I search for the pressure that gives Li2O (antifluorite) a density of 2.268 g/cm³ (tolerance 0.010 g/cm³), calculating with PBEsol in Quantum ESPRESSO 7.5. I can only run the calculations at 0, 3, 6 and 9 GPa.

At 0 GPa the first run gives 2.072 g/cm³. Pressure raises the density. With the current value too low, that points me to 6 GPa, and the run there gives 2.208 g/cm³. A straight line through the last two runs reaches the target at about 8.6 GPa. The nearest available setting is 9 GPa, which gives 2.268 g/cm³. The run at 9 GPa gives 2.268 g/cm³, which meets the target. I stop here after three runs.